## Looking through films with (11-20) faces that contain nitrogen for a target minimum direct gap

You wanted to know which of the 9 films with (11-20) faces that contain nitrogen has a minimum direct gap of 1.12 eV, within 0.05 eV. Since the minimum direct gap has to be calculated for one candidate at a time, I ran them one after another with PBEsol in VASP. For each candidate, the mean nearest-neighbour distance is known from earlier calculations. Here they are:

```
candidate        crystal structure                    film  mean nearest-neighbour distance (Å)
Y2ScInN4(11-20)               R-3m                   8.4 Å                                2.218
AlBN2(11-20)                  P3m1                   4.3 Å                                1.575
InAlN2(11-20)                 P3m1                   8.3 Å                                1.919
ScGaN2(11-20)                 R-3m                   6.2 Å                                1.981
MgSiN2(11-20)                 P3m1                   6.2 Å                                1.764
ZnSiN2(11-20)                 P3m1                   4.6 Å                                1.753
GaInAsN(11-20)                 R3m                   7.2 Å                                2.155
Y2ScBiN4(11-20)                  –  8 Å, Bi at the surface                                2.168
AlN(11-20)                wurtzite                   9.4 Å                                1.844
```

Among films with (11-20) faces that contain nitrogen, a larger mean nearest-neighbour distance has mostly gone with a smaller minimum direct gap in earlier results, which helped decide which candidate to try. My first choice was GaInAsN(11-20), and its minimum direct gap turned out to be 0.46 eV. To bring the value up, the next candidate needed a smaller mean nearest-neighbour distance, so I took ScGaN2(11-20) (1.981 Å), which gave 1.08 eV. That matches 1.12 eV, so this crystal is the one the search was after.